### Selecting among crystals that contain scandium by volume per atom

This section looks for one among 12 crystals that contain scandium with a volume per atom of 12.4 Å³, within 0.4 Å³. Candidates are calculated one at a time with LAK in VASP. The table lists each candidate with its mean atomic mass, which is already known.

```
candidate     structure  mean atomic mass (u)
ScTaSn2O6         Fm-3m                 55.93
ScNbPb2O6          Amm2                 64.83
YSc2Ga2N5           R3m                 38.83
ScN           rock salt                 29.48
YScGaN3            Imm2                 40.93
Sc2AsS             R-3m                 49.22
ScAlN2               Cm                 24.99
ScCo3C            Pm-3m                 46.75
ScTaO4            P-4m2                 48.32
ScAl2N3            Immm                 23.49
Sc3AlC            Pm-3m                 34.77
ScNiSb     half-Heusler                 75.14
```

For crystals that contain scandium, a higher mean atomic mass mostly goes with a larger volume per atom. The search uses this as a guide.

The search starts with YSc2Ga2N5. It gives 11.5 Å³. This lies below the target. A crystal with a higher mean atomic mass is tried next: YScGaN3, at 40.93 u. The result is 12.3 Å³. This crystal fits. Two runs were made in all.